Which of 9 crystals that contain hafnium has a mean nearest-neighbour distance of 1.90 Å, within 0.02 Å? The mean nearest-neighbour distance is calculated for one candidate at a time. The calculations use PBEsol in the unnamed plane-wave code.

Each candidate comes with a known mean atomic mass. The values are listed here.

| candidate | structure | mean atomic mass (u) |
|---|---|---|
| ZrHf2WO8 | P-4m2 | 63.3 |
| HfMo2N3 | C2/m | 68.7 |
| HfVO4 | Pc | 48.9 |
| HfNb3CN3 | Pm-3m | 63.9 |
| ScHfTaO6 | P4_2nm | 55.6 |
| K4HfCO6 | Imm2 | 36.9 |
| HfFePd6 | P4/mmm | 109.1 |
| HfB | rock salt | 94.7 |
| Zr3HfSi8 | P-1 | 56.4 |

The choice is guided by earlier results. In crystals that contain hafnium, the mean atomic mass and the mean nearest-neighbour distance mostly rise together. A higher mean atomic mass points to a larger mean nearest-neighbour distance. The first candidate is HfMo2N3. Its mean nearest-neighbour distance comes out at 2.17 Å. The result is above the target. A crystal with a lower mean atomic mass is needed. HfVO4 has a mean atomic mass of 48.9 u, and it gives 1.89 Å. That is close enough to 1.90 Å. So this crystal is the answer. It took two runs.